**Search over share of Pt replaced by Pd for a chosen maximum zone-centre vibration frequency in Cs2Pt3S4 (Fmmm)**

Aim: find the share of Pt replaced by Pd at which Cs2Pt3S4 (Fmmm) has a maximum zone-centre vibration frequency of 372 cm⁻¹, within 2 cm⁻¹. Calculations with PBEsol in VASP. Settings that can be run are limited to 0, 33.3, 66.7 and 100 %.

Initial setting 0 %. Result: 391 cm⁻¹. The starting setting was the end of the available range, and its value was too high. The search can move in one direction only. Next: 33.3 %, giving 381 cm⁻¹. From a linear estimate through the last two points, the target lies at about 63 %. The nearest setting available is 66.7 %, which gives 372 cm⁻¹. That meets the target 372 cm⁻¹ within tolerance. Search stopped after three runs.

Below is a list of each run from first to last.

```json
[
  {"share replaced (%)": 0, "max. vibration at Γ (cm⁻¹)": 391},
  {"share replaced (%)": 33.3, "max. vibration at Γ (cm⁻¹)": 381},
  {"share replaced (%)": 66.7, "max. vibration at Γ (cm⁻¹)": 372}
]
```